Target: a lattice parameter a of 5.3355 Å ± 0.0300 Å for CaF2 (fluorite), by adjusting the share of Ca replaced by Mg. Calculations: PET-MAD-S 1.6, UPET. Runs are only possible at the settings 0, 25, 50, 75 and 100 %.

The first run, at 50 %, gives 5.1953 Å. This falls short of the target. A run at 100 % is needed to see which way to go, and it yields 4.9163 Å. A straight line through the last two runs reaches the target at about 25 %. The nearest available setting is 25 %, which gives 5.3233 Å. The result lies within the tolerance, and the search ends after three runs.

Below is the full list of runs described above, in chronological order.

| share replaced (%) | a (Å) |
|---|---|
| 50 | 5.1953 |
| 100 | 4.9163 |
| 25 | 5.3233 |